For Au (fcc), a melting point of 1494 K is wanted, within 40 K. The pressure that gives it is found from PBEsol calculations in VASP. Melting was simulated with a machine-learned potential, and the result corrected to PBEsol. Only the settings 0, 4, 8 and 16 GPa are available for runs.

At 0 GPa, a first value of 1078 K is obtained. Too low a value was returned by the first run. That run had been made at an extreme setting. For this reason the remaining candidates all lie on one side, and 8 GPa is taken next. The result is 1516 K. The result is close enough to 1494 K, and the search is complete.